Which of these 11 crystals of space group P6_3/mmc has a maximum atomic spin moment of 3.248 μB, within 0.100 μB? We calculate the maximum atomic spin moment one candidate at a time, using PBE in VASP.

Earlier runs already give the density of states near the Fermi level for all candidates. See the table.

| candidate | DOS within 0.2 eV of the Fermi level (states/eV per atom) |
|---|---|
| CsCoCl3 | 0.8 |
| CrHI | 0.3 |
| GdAlCu | 0.9 |
| MnZn3 | 0.4 |
| NiO | 1.1 |
| Ru2Si | 1.3 |
| VPbS3 | 0.7 |
| LaCrO3 | 0.6 |
| Ni2Pd | 2.0 |
| Ce3Al | 3.4 |
| TiZnSn | 0.8 |

Earlier results on crystals of space group P6_3/mmc are used here. In that group, the maximum atomic spin moment is mostly smaller where the density of states near the Fermi level is higher. Run 1 is CrHI. The maximum atomic spin moment comes out at 3.645 μB. Above target. Next candidate: MnZn3, whose density of states near the Fermi level is higher at 0.4 states/eV per atom. Result: 3.257 μB. This crystal fits the target 3.248 μB. The search ends here, after two runs.